Finding the biaxial strain in the (001) plane that gives ZrHfO4 (Pc) a prescribed mean nearest-neighbour distance

At what biaxial strain in the (001) plane does the mean nearest-neighbour distance of ZrHfO4 (Pc) come to 2.12 Å? A result within 0.01 Å is accepted, and each run is made with PET-OMat-S+D3(BJ) in UPET. The settings at which a calculation may be performed are restricted to -3, -1.5, 0, +1.5 and +3 %.

A starting value of 2.04 Å is obtained at -3 %. The next setting is fixed by the observation that stretching a crystal usually moves its atoms apart. As the present value is too low, the run is made at 0 %. It gives 2.08 Å. From a linear estimate based on the last two results, the target should be reached near +3.0 %. The run is therefore made at +3 %, the closest setting available, and 2.12 Å is obtained. The target of 2.12 Å is thus met within the tolerance, and the search is complete after three runs.

For reference, every run is summarized below in the order of execution.

```
strain (%)  mean nearest-neighbour distance (Å)
-3                                         2.04
0                                          2.08
3                                          2.12
```